For PbO (Pbcm), we want a density of 10.626 g/cm³ (within 0.050 g/cm³) and ask which pressure gives it. Calculations with r2SCAN+rVV10 in VASP 6.6.1 were used to find out. Our choice was restricted to the settings we could actually run, which were 0, 1, 2, 3 and 4 GPa.

The first run, at 3 GPa, gives 10.460 g/cm³. Our current value is too low. From physics we expect that pressure raises the density. Following that, we chose 4 GPa, and it gave 10.660 g/cm³. This meets the target of 10.626 g/cm³ within the tolerance, which ends the search. To hit 10.626 g/cm³ exactly, interpolation between the runs suggests a setting of about 3.83 GPa.